Among 12 crystals of space group I-4m2, the one sought has a mean nearest-neighbour distance of 1.710 Å, allowing 0.030 Å. Its mean nearest-neighbour distance is obtained candidate by candidate with PBEsol in VASP 6.6.1. Known values of mean atomic mass for all candidates are listed below.

| candidate | mean atomic mass (u) |
|---|---|
| Si2GeSnO8 | 31.29 |
| Zn2BiSbN4 | 64.69 |
| CaCoAgAs2 | 71.34 |
| Zn5Se2S3 | 58.10 |
| Mg2HgTe2Se | 97.23 |
| Zn4CuO5 | 40.51 |
| Ga2GeS4 | 48.62 |
| MnCoAg2O4 | 49.20 |
| Hg5SeS4 | 121.02 |
| KMnAuS2 | 71.03 |
| YTaGe2O8 | 45.26 |
| AlGa2PN2 | 37.57 |

Within crystals of space group I-4m2, earlier results link a higher mean atomic mass to a larger mean nearest-neighbour distance in most cases, which guides the choice of candidates.

1. The search opens with Mg2HgTe2Se, whose mean nearest-neighbour distance comes out as 2.697 Å.
2. With the result too high, Si2GeSnO8 is chosen for its lower mean atomic mass of 31.29 u. It returns 1.697 Å.

Here the crystal that was looked for is found, and no further candidates are needed.